To find the biaxial strain in the (0001) plane at which Nb2CN (P-3m1) has a minimum optical phonon frequency of 174.5 cm⁻¹ (within 0.5 cm⁻¹), calculations were run with PBEsol using VASP 6.6.1. The settings covered by the runs are -1, 0, +1 and +2 %. No other settings can be checked with this data.

A first run is made at 0 %. It gives 171.6 cm⁻¹.

The value is below the target, and a single run does not show the direction to take. A second run at -1 % gives 174.8 cm⁻¹. That lies close enough to the target of 174.5 cm⁻¹, so no further runs are needed.